Crystals that contain indium: identification of a crystal with a specified density

Among 11 crystals that contain indium, a crystal with a density of 11.9 g/cm³, within 0.1 g/cm³, was sought. The density was calculated for one candidate at a time with r2SCAN in VASP.

Known values of the mean atomic mass for the candidates are as follows.

```
candidate             mean atomic mass (u)
Al2InAs3 (I-4m2)                      65.6
Sc3AlIn2N6 (C2/m)                     39.6
InAg2Au (P4/mmm)                     131.9
La2MgInAg4 (P4/mmm)                  106.1
Li3InMo2As2O14 (P-1)                  31.9
LiInSe2 (R-3m)                        69.9
Sc3InB2N6 (C2)                        29.6
Ga2InAs3 (P3m1)                       79.8
Zn4AlInO7 (P6_3/mmc)                  39.6
GaIn3P4 (I-43m)                       67.3
MgIn2 (I4/mmm)                        84.6
```

Among crystals that contain indium, a higher mean atomic mass has mostly gone with a higher density in earlier results, and the selection was made accordingly.

1. For Sc3AlIn2N6, the first candidate, the calculated density is 5.8 g/cm³.
2. The result is too low. The next candidate, InAg2Au, has a higher mean atomic mass (131.9 u) and gives 11.9 g/cm³.

With this result within the tolerance, the search is complete. It required two runs.